For SiC (P3m1), the strain along [0001] under uniaxial stress is varied until the band gap reaches 1.847 eV within 0.010 eV. All runs use PBEsol in GPAW. The workflow accepts -3.6, -2.4, -1.2 and 0 % as settings and no others.

The initial run is made at 0 % and gives 1.892 eV. With the first run at an end of the range and its value too high, only one direction is left to explore. The workflow continues with -1.2 %: 1.846 eV. The result matches the target 1.847 eV within the tolerance, so no further runs are needed.